To see at which isotropic strain SrCl2 (fluorite) attains a volume per atom of 27.46 Å³, within 0.20 Å³, we run a sequence of calculations with PBEsol in the unnamed code. We should keep in mind that runs can only be made at the following settings: -3, -2.5, -2, -1.5, -0.5, 0, +0.5, +1, +1.5, +2, +2.5 and +3 %.

The first run, at +2 %, gives 29.15 Å³. The value so far is too high. Since a stretched lattice has more volume per atom, the next setting should lie on the side this indicates, and so we take +1.5 %, which gives 28.72 Å³.

A linear estimate from the last two runs puts the target at roughly +0.03 %. The nearest setting is 0 %, which gives 27.47 Å³. The result is close enough to the target of 27.46 Å³, and no further runs are needed.